## Selection from crystals that contain platinum for a given volume per atom

12 crystals that contain platinum are candidates. Target volume per atom: 14.06 Å³, within 0.20 Å³. Each is calculated in turn with PET-OMat-S in UPET.

Mean atomic mass is known for all candidates and listed here:

| candidate | structure | mean atomic mass (u) |
|---|---|---|
| Zn3Pt3As2 | Pmm2 | 116.40 |
| NiPt3SiGe3 | Pm | 111.24 |
| CuPtGe2 | Pnnm | 100.97 |
| ZrNiPt2Ge4 | Pm | 103.82 |
| Al3Ni2Pt | Cmmm | 65.57 |
| NiPd2PtSi4 | Pm | 72.37 |
| LuFePt | Imma | 141.97 |
| FeCo6Pt | Fm-3m | 75.57 |
| MnAlPtSn | F-43m | 98.93 |
| CuAuPt4Sn2 | Amm2 | 159.78 |
| CoPd4PtSi3 | Pm | 84.88 |
| NiPt3Si4 | P2_1/m | 94.53 |

Earlier results for crystals that contain platinum show that those with a higher mean atomic mass mostly have a larger volume per atom. This guides the choice.

Zn3Pt3As2 first: 16.06 Å³. The result is too high, so CoPd4PtSi3 follows, its mean atomic mass lower at 84.88 u. Result 14.05 Å³. That meets the target. The search ends with this crystal after two runs.